### Screening crystals of space group P3m1 for a target minimum direct gap

Among 10 crystals of space group P3m1, we seek one with a minimum direct gap of 0.634 eV ± 0.090 eV, computing candidates in turn with AM05 using VASP. Before these calculations, each structure was relaxed with PBEsol.

For guidance, the mean atomic mass of each candidate is listed:

```
candidate   mean atomic mass (u)
HfSiC2                     57.65
Ga3AlAs4                   66.98
TiSiSn2O8                  36.78
Hf2SiPbO8                  60.02
Al5Ga5C6N2                 32.42
ZnHgS2                     82.52
TiSiC2                     24.99
HfSiSn2O8                  47.67
Sr3GeS                     73.51
ZrSiC2                     35.83
```

Guided by earlier results, in which crystals of space group P3m1 with a higher mean atomic mass mostly show a smaller minimum direct gap, the search proceeds accordingly.

The first candidate, TiSiC2, gives 1.211 eV.

The result exceeds the target. Next is TiSiSn2O8, with a higher mean atomic mass of 36.78 u, which yields 3.067 eV.

The result of TiSiSn2O8 moved away from the target, against the rule of thumb, so the mean atomic mass is not all that counts. The search continues. Since the value lies above the target, we turn to ZnHgS2, whose mean atomic mass is higher at 82.52 u. It gives 0.480 eV.

The linear estimate is a mean atomic mass of about 79.80 u. Sr3GeS, whose mean atomic mass is 73.51 u, comes nearest and gives 0.643 eV.

With this result, the crystal matching 0.634 eV is found.